### Finding the right formation energy among crystals that contain titanium

To find which of 12 crystals that contain titanium reached a formation energy of −0.57 eV/atom, within 0.10 eV/atom, candidates were calculated singly with r2SCAN in VASP.

Previous calculations supplied the starting point, namely the mean nearest-neighbour distance of each candidate, listed here.

| candidate | mean nearest-neighbour distance (Å) |
|---|---|
| TiNbSiGe (Cmm2) | 2.57 |
| TiNbAl2Ru4 (R-3m) | 2.62 |
| ZrTiPb2O6 (Pmm2) | 2.04 |
| TiRu2Mo (P4/mmm) | 2.64 |
| Ti6CN5 (C2/m) | 2.10 |
| ZrTi2Pb3O9 (Cm) | 2.02 |
| MgTiIn2O6 (P4/mmm) | 2.02 |
| Y4HfTi2SnO14 (C2/m) | 2.05 |
| ZrTiSi4 (C2/m) | 2.51 |
| YTi2AgO6 (Pmn2_1) | 1.99 |
| TiGeSn2Se4S4 (C2) | 2.32 |
| TiRu2W (P4/mmm) | 2.64 |

This rule held for crystals that contain titanium in earlier results: those with a larger mean nearest-neighbour distance mostly had a higher formation energy. It shaped the order of the search. First came YTi2AgO6, and its formation energy turned out to be −3.02 eV/atom. With the result too low, the next pick was TiNbSiGe, whose mean nearest-neighbour distance was larger at 2.57 Å. It gave −0.40 eV/atom. A linear estimate from the last two results pointed to a mean nearest-neighbour distance of roughly 2.53 Å. The closest candidate left was ZrTiSi4 (2.51 Å), which gave −0.57 eV/atom. The match was close enough to −0.57 eV/atom, and the search among the crystals ended with this one.